At which strain along [001] under uniaxial stress does the transverse strain of Pb3Te2S (I4/mmm) reach 0.195 %, within 0.020 %? Calculations with PET-MAD-S 1.6 in UPET answer this. The available runs use -2.4, -1.2, +1.2 and +2.4 %, and nothing lies in between.

At +1.2 %, the first calculation yields -0.103 %. The current result is too low. Since a crystal that is stretched in one direction usually shrinks across it, the next run moves to -2.4 %, which gives 0.198 %. This lies within the tolerance, so the search stops after two runs. Exactly 0.195 % would correspond to about -2.36 %, interpolating between the runs.